# The band gap across crystals of space group P1: looking for a given value

Which of 13 crystals of space group P1 has a band gap of 2.3 eV, within 0.1 eV? To find out, I calculated the band gap for one candidate at a time. I used PBE+D3 in GPAW 26.7.0. Before these calculations, all structures were relaxed with PBE.

The mean atomic mass does not need to be calculated. The table lists it for every candidate.

<table>
<tr><th>candidate</th><th>mean atomic mass (u)</th></tr>
<tr><td>AlGa3In2As3P3</td><td>65.3</td></tr>
<tr><td>KLi2AuO2</td><td>47.0</td></tr>
<tr><td>GaInAsP</td><td>72.6</td></tr>
<tr><td>GeSnSb4Te8</td><td>121.4</td></tr>
<tr><td>AlGaIn2Sb4</td><td>101.7</td></tr>
<tr><td>Si2GeSn3O12</td><td>37.6</td></tr>
<tr><td>Si2GeSn3S12</td><td>48.3</td></tr>
<tr><td>SiGe3N4O2</td><td>33.4</td></tr>
<tr><td>AlGaIn6P8</td><td>64.6</td></tr>
<tr><td>AlInP6O18</td><td>23.7</td></tr>
<tr><td>Si2GeSn3Se12</td><td>79.6</td></tr>
<tr><td>Al7Sb2As2P3</td><td>48.2</td></tr>
<tr><td>AlGa3In2As5P</td><td>72.6</td></tr>
</table>

The choice of candidate follows earlier results. For crystals of space group P1, the band gap mostly falls as the mean atomic mass rises. I started with GaInAsP. The calculation gives 0.2 eV. This result is too low. So the next candidate should have a lower mean atomic mass. I chose SiGe3N4O2, with a mean atomic mass of 33.4 u. It gives 3.1 eV. Following a linear estimate, the target should lie at a mean atomic mass of about 44.2 u. No remaining crystal is closer to this than KLi2AuO2, at 47.0 u. Its result is 2.3 eV. This crystal meets the target. No further candidates need to be checked.